Ionisation energy across films that contain sulfur: search for a target value

Which of 12 films that contain sulfur has an ionisation energy of 6.38 eV, within 0.07 eV? We calculate the ionisation energy for one candidate at a time with HSE06 in VASP 6.6.1.

For each candidate, earlier calculations supply the band gap, shown in the table that follows.

```
candidate	crystal structure	film	band gap (eV)
BeAg2SnS4(100)	I-4	14.1 Å	2.487
InAg2BS4(100)	I-4	13.9 Å	2.332
ZnAlPS(11-20)	R3m	9.6 Å	2.591
ZnHgS2(11-20)	R3m	7.9 Å	2.366
Ba2SrS3(100)	Immm	11.0 Å	2.717
Cu2SiSeS2(010)	Imm2	5.5 Å	1.682
MgZn3Cd2S6(10-10)	P31m	11.7 Å	3.364
MgHgS2(010)	Cm	10.3 Å	2.663
Ga4CdSb4S(11-20)	R3m	8.6 Å	1.471
Zn2Cd3Te3S2(11-20)	R3m	8.5 Å	2.362
MgS(11-20)	wurtzite	6.0 Å	4.284
Cd2SeS(110)	I-42d	8.4 Å	2.454
```

The search draws on earlier results for films that contain sulfur, which show that a larger band gap mostly comes with a higher ionisation energy.

A calculation on Ga4CdSb4S(11-20) opens the search and returns 5.13 eV. Since the value is too low, the next choice is MgHgS2(010), with a larger band gap of 2.663 eV. The calculation returns 6.62 eV. Joining the last two results by a straight line gives a band gap of roughly 2.471 eV. We take BeAg2SnS4(100) (2.487 eV), the nearest candidate left, and obtain 6.02 eV. We next calculate ZnAlPS(11-20), whose band gap of 2.591 eV lies nearest to the estimate of about 2.593 eV from a straight line through the last two results. It gives 6.35 eV. With this result, the crystal matches the target, and the search finishes.